**Adjustment of biaxial strain in its plane to obtain a prescribed mean nearest-neighbour distance for SnSe2 (single layer)**

It is to be determined at which biaxial strain in its plane the mean nearest-neighbour distance of SnSe2 (single layer) reaches 2.737 Å, within 0.002 Å. This is answered by calculations with PBEsol in GPAW 26.7.0. Runs are restricted to the settings -1.5, 0, +1.5 and +3 %.

A first calculation at 0 % yields 2.707 Å. The value obtained so far is too low. Since stretching a crystal usually moves its atoms apart, the next run is made with +3 %, which gives 2.738 Å.

With this result inside the tolerance, the search is complete after two runs. Interpolating between the calculated points, the setting for exactly 2.737 Å is estimated to be about +2.90 %.